## Finding the biaxial strain in the (0001) plane at which Nb4Se7S (P3m1) reaches a set density

This search concerns Nb4Se7S (P3m1): which biaxial strain in the (0001) plane gives a density of 6.603 g/cm³, within 0.020 g/cm³? Each run is a PBE+D3(BJ) calculation in GPAW 26.7.0. The settings available for the runs are -3, -2, -1 and 0 %, and no others.

At -2 %, the first result is 6.721 g/cm³. Because stretching a crystal usually lowers its density and the current value is too high, the next setting to try is -1 %. This yields 6.612 g/cm³. The value lies within the tolerance of the target, so no further runs are needed.